Which of 11 crystals of three elements has a volume per atom of 11.65 Å³, within 0.40 Å³? The volume per atom is calculated with MACE-MPA-0 in MACE 0.3.16, one candidate at a time.

Below, the known mean atomic mass is given for each candidate.

```json
[
  {"candidate": "GdSeS (P4/nmm)", "mean atomic mass (u)": 89.4},
  {"candidate": "Fe2CoPd (P3m1)", "mean atomic mass (u)": 69.3},
  {"candidate": "Cd4Te3Se (P-43m)", "mean atomic mass (u)": 113.9},
  {"candidate": "Pd2SiGe (Pmc2_1)", "mean atomic mass (u)": 78.4},
  {"candidate": "MnCo4Ni3 (P-4m2)", "mean atomic mass (u)": 58.3},
  {"candidate": "WSiC2 (Pmn2_1)", "mean atomic mass (u)": 59.0},
  {"candidate": "Co5CuSn2 (Pmm2)", "mean atomic mass (u)": 74.5},
  {"candidate": "B2AsN (R3m)", "mean atomic mass (u)": 27.6},
  {"candidate": "ZrSnO4 (Pmma)", "mean atomic mass (u)": 45.7},
  {"candidate": "Al2CuRh3 (P4/mmm)", "mean atomic mass (u)": 71.0},
  {"candidate": "Zr3SiO8 (Pmmm)", "mean atomic mass (u)": 35.8}
]
```

For crystals of three elements, earlier results indicate that the volume per atom is mostly larger where the mean atomic mass is higher, which informs the choice of candidate. Starting with B2AsN, the volume per atom comes out as 10.01 Å³. Zr3SiO8 follows, as its mean atomic mass of 35.8 u is higher and the last result was too low. The result is 10.54 Å³. From a linear estimate through the last two results, the target lies near a mean atomic mass of 53.0 u. The closest remaining candidate is MnCo4Ni3, at 58.3 u, giving 11.19 Å³. The last two results, joined by a straight line, suggest a mean atomic mass near 74.2 u. Next is Co5CuSn2 (74.5 u), the closest remaining, with 13.16 Å³. Using a straight line through the last two results, the target mean atomic mass is about 62.1 u. Among the remaining candidates WSiC2 is closest, at 59.0 u, and yields 11.49 Å³. That value lies within the tolerance, and the search among crystals ends here after five runs.